The question was which of 10 crystals that contain nitrogen came to a band gap of 2.828 eV, within 0.100 eV. Candidates were calculated one after the other with LAK in VASP. The calculations started from structures already relaxed with PBE.

Before the runs, the mean atomic mass of all candidates was available, as follows.

| candidate | structure | mean atomic mass (u) |
|---|---|---|
| ZrTaN2 | P4/mmm | 75.05 |
| MoN | P6_3/mmc | 54.98 |
| ZrV2N3 | I4/mmm | 39.19 |
| YSc2InN4 | C2/m | 43.71 |
| ZrNb5N6 | P-3m1 | 53.32 |
| Al2PN | R3m | 24.74 |
| Ge3N4 | P31c | 39.13 |
| GaAlN2 | I4_1/amd | 31.18 |
| Cd2Cu2N | P4/mmm | 73.18 |
| GeSnN2 | P2_1/c | 54.84 |

Guide for the choice: in earlier results for crystals that contain nitrogen, those with a higher mean atomic mass mostly had a smaller band gap. The search began with ZrV2N3. Result: 0.000 eV. Below target, so the search went to GaAlN2, whose mean atomic mass of 31.18 u is lower. Result: 2.817 eV. The value fell within the tolerance, so the search ended with this crystal.